# Matching a set maximum zone-centre phonon frequency without LO shift within crystals of space group Imm2

The search covers 10 crystals of space group Imm2 and seeks a maximum zone-centre phonon frequency without LO shift of 195 cm⁻¹, within 20 cm⁻¹, using MACE-MPA-0 in MACE for one candidate after another.

Each candidate already has a calculated bulk modulus from earlier work, listed here:

```
candidate    bulk modulus (GPa)
YScInN3                   171.8
Ti3Al8Mo                  130.7
AlGa3InSb5                 47.9
Zr2InMo2Te8                41.9
HfTa2NbO8                 235.1
In3As2P                    59.0
Zr3Si3N8                  139.2
AlB4AsP4                  113.7
TiTaN2                    329.3
B3SbAsP                   155.4
```

For crystals of space group Imm2, earlier results link a higher bulk modulus to a higher maximum zone-centre phonon frequency without LO shift in most cases. The choice of the next candidate follows this trend. The search starts with HfTa2NbO8, whose maximum zone-centre phonon frequency without LO shift comes out at 671 cm⁻¹. The result exceeds the target. The search moves to a lower bulk modulus and takes Zr2InMo2Te8 (41.9 GPa), which gives 202 cm⁻¹. The crystal therefore fits the target, which ends the search.